This search looks for the biaxial strain in the (0001) plane giving Mo2TeSe2S (P3m1) a density of 6.962 g/cm³, with a tolerance of 0.020 g/cm³. Each run is a PBE+D3(BJ) calculation in GPAW. Runs can only be done at -1.5, -0.75, 0, +0.75 and +1.5 %. Nothing in between is available.

Starting at 0 %, the result is 7.050 g/cm³. Because stretching a crystal usually lowers its density, and the current value is too high, +0.75 % is the setting to try next. It gives 6.971 g/cm³. That is within the tolerance of the target, so the search stops here after two runs.